Here's a search through 11 crystals of space group P2/m for a Debye temperature of 537 K (tolerance 20 K). Each Debye temperature is a PBEsol calculation in VASP, done one candidate at a time.

These are the mean nearest-neighbour distance values from earlier calculations, one per candidate:

```
candidate   mean nearest-neighbour distance (Å)
ScAl2InN4                                  2.11
MgZn4CdO6                                  2.14
Sc2AlGa3N6                                 2.12
HfTiMo2                                    2.68
ScAlGa2N4                                  2.09
ScAg2AsS4                                  2.60
ScAg2BiS4                                  2.66
YScInN3                                    2.31
HfGeSn2O8                                  2.00
Al5Co                                      2.59
ScAg2SbS4                                  2.65
```

For crystals of space group P2/m, earlier results suggest that those with a larger mean nearest-neighbour distance mostly have a lower Debye temperature. That helps narrow down which candidate to try. First up: ScAl2InN4, with a Debye temperature of 784 K. Since the result is above the target, I picked a crystal with a larger mean nearest-neighbour distance, YScInN3 with 2.31 Å, and got 586 K. Too high. Moving to a larger mean nearest-neighbour distance, the next candidate is Al5Co (2.59 Å), which gives 547 K. This crystal fits 537 K, which means the search is over after three runs.